The question was at which biaxial strain in the (001) plane the minimum direct gap of BaZr2PbO6 (Pmm2) reaches 3.954 eV, to within 0.020 eV. I've tried to answer it with LAK calculations in VASP 6.6.1. We can run at 0, +1, +2 and +3 %, but not at anything in between or beyond those.

At +1 %, the starting point, the result was 4.060 eV. Since the result is above the target and one run says nothing about the direction, I ran a second calculation at +3 %, which came to 3.826 eV.

A linear estimate from the last two points puts the target at roughly +1.9 %, so the next run was at +2 %, the closest available setting, giving 3.950 eV. That falls within the tolerance, so no further runs were needed.